## Control of effective hole mass in Ti2AlNi2Sb (R3m) by biaxial strain in the (0001) plane

We seek the biaxial strain in the (0001) plane for which the calculated effective hole mass of Ti2AlNi2Sb (R3m) equals 0.732 mₑ within 0.010 mₑ. All runs use PBEsol in VASP 6.6.1. The admissible settings are -1.6, -0.8, 0 and +0.8 %, and no values between them are computed.

We begin at 0 %, which yields 0.819 mₑ.

The result exceeds the target, but from one run alone the direction of change is unknown. A second run at +0.8 % gives 0.875 mₑ.

From a linear estimate based on the last two runs, the target should be reached at roughly -1.24 %. The nearest available setting is -1.6 %, so the next run is made there. It gives 0.700 mₑ.

The last two results, joined by a straight line, meet the target at about -1.16 %. At -0.8 %, the available setting closest to this, the result is 0.752 mₑ.

The target of 0.732 mₑ falls between the results of two adjacent settings, -1.6 % and -0.8 %. Both miss the tolerance. The nearer result belongs to -0.8 % and is 0.752 mₑ. On a straight line between the two results, the target is reached at about -1.11 %.